## Determination of the strain along [0001] under uniaxial stress that gives ScInN2 (P-6m2) a specified band gap

For ScInN2 (P-6m2), the strain along [0001] under uniaxial stress is varied until the calculated band gap equals 0.29 eV within 0.01 eV. All runs use PBE in Quantum ESPRESSO 7.5. Only the following settings can be evaluated: 0, +1.2, +2.4 and +3.6 %.

At 0 %, the initial run gives 0.24 eV. The first run, at the extreme setting, fell short of the target. The search is thus confined to one side, and the next run, at +1.2 %, gives 0.29 eV. This is within the tolerance of the target, and the search ends.